**Searching among crystals that contain tellurium for a given maximum zone-centre phonon frequency without LO shift**

We have 13 crystals that contain tellurium and want one with a maximum zone-centre phonon frequency without LO shift of 149.4 cm⁻¹, allowing 20.0 cm⁻¹. Calculations with SevenNet-l3i5 in SevenNet are made for one candidate at a time. The mean nearest-neighbour distance of each candidate is known from earlier calculations and is listed below.

| candidate | structure | mean nearest-neighbour distance (Å) |
|---|---|---|
| NaLiY2Te4 | Cm | 3.0108 |
| BaPt2Te3 | P4_12_12 | 2.7597 |
| CdHgTeS | P3m1 | 2.6453 |
| Sc2Ge3Te3Se3 | C2/m | 2.7836 |
| La4Te3N2 | Pnnm | 2.6883 |
| Cd6TeSe2S3 | P3m1 | 2.6217 |
| SrZnTeO | Cmcm | 2.3688 |
| Sc4TeSeO4 | Cmmm | 2.3335 |
| ThTe | rock salt | 3.1600 |
| KLiTe | P4/nmm | 3.1001 |
| Zn3Cd2Te3Se2 | Cm | 2.5984 |
| Hg4TeSe3 | P3m1 | 2.7360 |
| Bi2TeCl2O | P-4m2 | 2.9596 |

A useful guide comes from earlier results for crystals that contain tellurium. Those with a larger mean nearest-neighbour distance mostly have a lower maximum zone-centre phonon frequency without LO shift, so we pick candidates with this in mind.

Starting with Sc2Ge3Te3Se3, we obtain 183.3 cm⁻¹. The value lies above the target. Moving to a larger mean nearest-neighbour distance, we calculate Bi2TeCl2O, whose mean nearest-neighbour distance is 2.9596 Å, and get 212.8 cm⁻¹. The value for Bi2TeCl2O lies further from the target, which the rule of thumb did not predict. So the mean nearest-neighbour distance is not all that matters, and we go on. Since we are above the target, we choose a crystal with a larger mean nearest-neighbour distance. KLiTe, at 3.1001 Å, gives 283.3 cm⁻¹. Contrary to the rule of thumb, KLiTe took us further from the target. The mean nearest-neighbour distance is evidently not the only factor, so we carry on. Since we are above the target, we choose a crystal with a larger mean nearest-neighbour distance. ThTe, at 3.1600 Å, gives 144.3 cm⁻¹. This crystal meets the requirement, which completes the search.